Using CP2K with PBE, we search for the biaxial strain in the (001) plane at which ScN (rock salt) reaches a density of 4.30 g/cm³, within 0.01 g/cm³. Calculations are available only at the following settings: -2.25, -1.5, -0.75 and 0 %.

The first run, at 0 %, gives 4.26 g/cm³. The value so far is too low. Since stretching a crystal usually lowers its density, the next setting should lie on the side this indicates, so we try −1.5 %. It gives 4.35 g/cm³.

If we draw a straight line through the last two results, it meets the target near −0.67 %. We run at −0.75 %, the closest setting available, and obtain 4.30 g/cm³. This lies close enough to the target, and we stop here.